To find an electronic permittivity of 9.01, within 0.10, among 11 crystals that contain zinc, we calculate the electronic permittivity of single candidates in turn, with HLE16 in VASP. The atomic positions and cell shapes come from an earlier relaxation with r2SCAN.

For each candidate, the table lists the minimum direct gap from earlier calculations.

```
candidate,structure,minimum direct gap (eV)
ZnTe,zinc blende,2.1
Mg3ZnSe4,P-43m,3.5
Ca2ZnWO6,I4/m,3.2
ZnGeP2,I-42d,1.8
Zn3HgSeS3,P3m1,2.1
ZnSe,zinc blende,2.6
Mg3ZnS4,P-43m,4.5
Ba2ZnWO6,Fm-3m,3.0
Mg3ZnTe4,P-43m,2.8
Sr2ZnWO6,I4/m,3.2
Zn3CdSeS3,P3m1,2.8
```

A useful guide comes from earlier results for crystals that contain zinc. Those with a larger minimum direct gap mostly have a lower electronic permittivity, so we pick candidates with this in mind. The first candidate is ZnSe, and its electronic permittivity comes out as 5.12. The result is below the target. We therefore try ZnGeP2, with a smaller minimum direct gap of 1.8 eV, and obtain 9.02. This value is within the tolerance, so this crystal is the one we wanted.